## Density across crystals that contain nitrogen: finding a match to the target

The question is which of 11 crystals that contain nitrogen has a density of 9.890 g/cm³, within 0.300 g/cm³. The density is calculated for one candidate at a time with PBEsol in VASP 6.6.1. Each candidate comes with a known mean atomic mass, listed here.

```
candidate            mean atomic mass (u)
InAu2N (P4/mmm)                    130.69
KAu3IN (P3m1)                      128.49
TaNb2CrN4 (R-3m)                    59.35
Al8SbAs4PN2 (Fmm2)                  43.52
In6AsP2N3 (P3m1)                    72.32
SnH5CBr3N2 (Amm2)                   33.62
HfTaNb2N4 (P4/mmm)                  75.16
Zr5C2N3 (R-3m)                      52.22
Al2GaN3 (P-3m1)                     27.62
ScGa2N3 (Immm)                      37.74
Hf2Nb2CrN5 (I4/mmm)                 66.48
```

Since earlier results for crystals that contain nitrogen show that a higher mean atomic mass mostly comes with a higher density, that relation is used to decide which candidate to try. The search begins with Zr5C2N3, for which the density is 7.104 g/cm³. That is too low, so the next candidate should have a mean atomic mass that is higher: HfTaNb2N4, with 75.16 u. It gives 11.666 g/cm³. Following a linear estimate based on the last two results, a mean atomic mass near 66.23 u should hit the target. Among the candidates left, Hf2Nb2CrN5 (66.48 u) is nearest and gives 10.473 g/cm³. Drawing a straight line through the two most recent results suggests a mean atomic mass near 62.24 u, so the next candidate is TaNb2CrN4, with 59.35 u, which yields 9.858 g/cm³. The result for TaNb2CrN4 is 9.858 g/cm³, close enough to 9.890 g/cm³, so the search stops there after four runs.